One at a time, candidates from 11 crystals of three elements are calculated with RPBE in SIESTA 5.4.2, until one shows a band gap of 2.6 eV within 0.2 eV. The geometries come from an earlier relaxation with PBEsol.

The candidates and their known mean atomic mass are as follows:

| candidate | mean atomic mass (u) |
|---|---|
| SiGe3O8 (Immm) | 31.2 |
| MnFePd6 (P4/mmm) | 93.7 |
| WSnO4 (Pnna) | 61.1 |
| W2MoSi6 (C2/m) | 70.2 |
| Al2GaN3 (Cmc2_1) | 27.6 |
| Fe5Co4Ni (Cmmm) | 57.4 |
| TiPtSi (Pnma) | 90.3 |
| SrZrO3 (Pnma) | 45.4 |
| YTaO4 (P2/c) | 55.6 |
| ZnS2O5 (Pbcn) | 26.2 |
| Na2TeO3 (Pma2) | 36.9 |

Earlier results for crystals of three elements show that those with a higher mean atomic mass mostly have a smaller band gap. This guides the choice of the next candidate.

The search starts with TiPtSi, whose band gap comes out as 0.0 eV.

To bring the value up, a crystal with a lower mean atomic mass is chosen: Fe5Co4Ni, at 57.4 u. It gives 0.0 eV.

Since the value is too low, the search turns to a lower mean atomic mass, choosing ZnS2O5 (26.2 u). It gives 3.5 eV.

On a straight line through the two latest results, the target corresponds to a mean atomic mass near 34.2 u. Next is Na2TeO3, the closest of those left at 36.9 u. It gives 2.6 eV.

With this result the target is met, and the search among the crystals is complete.